**Crystals that contain copper: looking for a chosen mean nearest-neighbour distance**

Which of 12 crystals that contain copper has a mean nearest-neighbour distance of 2.7534 Å, within 0.0200 Å? We calculate the mean nearest-neighbour distance one candidate at a time with optB86b-vdW in VASP 6.6.1.

The table below lists the mean atomic mass of each candidate, which is already known.

```json
[
  {"candidate": "KVCu3S4", "structure": "P-43m", "mean atomic mass (u)": 45.44},
  {"candidate": "CuPtIrRu", "structure": "P3m1", "mean atomic mass (u)": 137.98},
  {"candidate": "LaNi2Cu3", "structure": "Cmmm", "mean atomic mass (u)": 74.49},
  {"candidate": "TiTaCu2", "structure": "Pmm2", "mean atomic mass (u)": 88.98},
  {"candidate": "CdCuO2", "structure": "R3m", "mean atomic mass (u)": 51.99},
  {"candidate": "KMnCu3S4", "structure": "P-43m", "mean atomic mass (u)": 45.88},
  {"candidate": "AlCuSn", "structure": "Ima2", "mean atomic mass (u)": 69.75},
  {"candidate": "CoCuSn8", "structure": "C222", "mean atomic mass (u)": 107.22},
  {"candidate": "MgCuBi", "structure": "half-Heusler", "mean atomic mass (u)": 98.94},
  {"candidate": "Al3Cu2Sn", "structure": "Fmm2", "mean atomic mass (u)": 54.46},
  {"candidate": "MnCuSb", "structure": "half-Heusler", "mean atomic mass (u)": 80.08},
  {"candidate": "ZnNiCu2", "structure": "P4/mmm", "mean atomic mass (u)": 62.79}
]
```

Earlier results for crystals that contain copper show that those with a higher mean atomic mass mostly have a larger mean nearest-neighbour distance, which helps choose where to look next.

1. Our first calculation is for ZnNiCu2 and gives 2.5265 Å.
2. Below the target. TiTaCu2 has a higher mean atomic mass, 88.98 u, and gives 2.7034 Å.
3. Drawing a straight line through the last two points, the target should sit at a mean atomic mass near 96.38 u. The closest remaining candidate is MgCuBi at 98.94 u, which gives 2.7629 Å.

We have our answer: MgCuBi, with 2.7629 Å. That took three runs.